I looked for the pressure that brings the mean nearest-neighbour distance of TaVN2 (P-6) to 2.0063 Å, within 0.0005 Å, using PBE in Quantum ESPRESSO 7.5. Keep in mind that runs are only possible at 0, 1.5, 3, 4.5 and 6 GPa, so the answer has to be one of those settings.

At 1.5 GPa, the first calculation comes out at 2.0135 Å.

The value so far is too high. Since pressure usually brings the atoms closer together, the next setting to try is 4.5 GPa, which gave 2.0080 Å.

Drawing a straight line through the last two results puts the target at roughly 5.4 GPa. The closest available setting, 6 GPa, gives 2.0053 Å.

So the search ends without a match. The results for 4.5 GPa and 6 GPa bracket 2.0063 Å, but both are outside the tolerance. The nearest is 6 GPa at 2.0053 Å, and a linear interpolation suggests the target would be reached at about 5.4 GPa.